**A target bulk modulus among crystals that contain magnesium**

Among 12 crystals that contain magnesium, we look for one with a bulk modulus of 59 GPa ± 4 GPa. Candidates are calculated one by one with MACE-MPA-0 in MACE 0.3.16.

The table lists the mean nearest-neighbour distance of each candidate, taken from earlier calculations.

| candidate | structure | mean nearest-neighbour distance (Å) |
|---|---|---|
| Mg2NbGeO6 | R3 | 1.974 |
| MgZn2CdO4 | I4/mmm | 2.154 |
| Mg4ZnO5 | Immm | 2.125 |
| Mg2HgSeS2 | P3m1 | 2.532 |
| Mg2SiSnN4 | I-4 | 1.902 |
| SrCa3Mg8 | P3m1 | 3.291 |
| MgZnCd2O4 | P1 | 2.052 |
| MgCd2N2 | I4/mmm | 2.147 |
| Mg2AlAgS4 | I-42m | 2.360 |
| Mg2ZnCdW4O16 | C2 | 1.926 |
| MgCoGeO4 | Imma | 1.955 |
| Mg2TiGeO6 | C2/m | 1.968 |

In earlier results on crystals that contain magnesium, the bulk modulus was mostly lower for those with a larger mean nearest-neighbour distance. This trend guides the choice. The search starts with MgZnCd2O4, which yields 102 GPa. The result lies above the target. A crystal with a larger mean nearest-neighbour distance comes next, Mg2AlAgS4 (2.360 Å), and gives 58 GPa. That matches the target of 59 GPa, and the search among the crystals stops here.